### Screening crystals that contain aluminium for a set formation energy

Which of 11 crystals that contain aluminium has a formation energy of -0.61 eV/atom, within 0.04 eV/atom? We calculate the formation energy of one candidate at a time with TPSS in VASP 6.6.1.

The following table collects the volume per atom of each candidate, as known from earlier calculations.

\begin{tabular}{lr}
\hline
candidate & volume per atom (Å³) \\
\hline
Ba2AlOsS6 (Fm-3m) & 21.58 \\
AlTlAsP (P3m1) & 25.49 \\
Al3AsP2 (Imm2) & 21.50 \\
Sc2AlInN4 (R3m) & 11.08 \\
Al3PN2 (P3m1) & 13.32 \\
Al6SiGe (P-6m2) & 16.26 \\
TaAlN (P4/nmm) & 13.13 \\
Al2PN (R3m) & 15.14 \\
AlAs (zinc blende) & 23.24 \\
YAlO3 (R-3c) & 10.19 \\
Al2In4As3P3 (Cm) & 25.63 \\
\hline
\end{tabular}

Among crystals that contain aluminium, a larger volume per atom mostly goes with a higher formation energy, according to earlier results. The search uses this to pick its next candidate.

We begin with Al6SiGe, which gives 0.11 eV/atom. That is too high, so we pick a crystal with a smaller volume per atom: TaAlN, with 13.13 Å³. It gives -0.59 eV/atom. This crystal fits the target, and the search finishes after two runs.